### Finding the share of Cd replaced by Hg that gives ZnCd4Te5 (Cm) the wanted lattice parameter a

This search concerns ZnCd4Te5 (Cm). We want the share of Cd replaced by Hg at which its lattice parameter a is 4.5121 Å, within 0.0010 Å. All runs use Stillinger-Weber in LAMMPS. Only the settings 0, 25, 62.5, 87.5 and 100 % can be used for the runs.

Run 1 is at 100 %. We get 4.5044 Å. The first setting was at the edge of the range. Its result is too low. The remaining settings all lie on one side of it. Next comes 62.5 %, which gives 4.5124 Å. That meets the target of 4.5121 Å. No more runs are needed. If we interpolate between the runs, we get exactly 4.5121 Å at about 63.9 %.